The task is to pick, from 9 crystals that contain silver, a crystal whose formation energy is -1.717 eV/atom, within 0.070 eV/atom. The formation energy is computed with PBEsol in GPAW 26.7.0, one candidate after another. As a guide, the mean atomic mass of all candidates is listed here.

| candidate | structure | mean atomic mass (u) |
|---|---|---|
| Ag3Au3Sn2 | Pmn2_1 | 143.99 |
| Cu3Ag3SnBi | Pmm2 | 105.24 |
| AlGa3Ag4Te4Se4 | C2 | 93.37 |
| Al3Ag | I4/mmm | 47.20 |
| KSc2AgO4 | C2/m | 37.61 |
| YAgSO | R3m | 61.21 |
| In4Ag3Bi | Pm | 123.98 |
| InAg9Sn2 | P-6m2 | 110.26 |
| InCuAg | Imm2 | 95.41 |

To choose the next candidate, it helps that for crystals that contain silver a higher mean atomic mass has mostly gone with a higher formation energy in earlier results.

The first candidate, KSc2AgO4, gives -2.505 eV/atom. Since the result is too low, I moved to a crystal with a higher mean atomic mass, namely YAgSO (61.21 u), which gives -1.762 eV/atom. That is within tolerance, so this crystal is the answer to the search.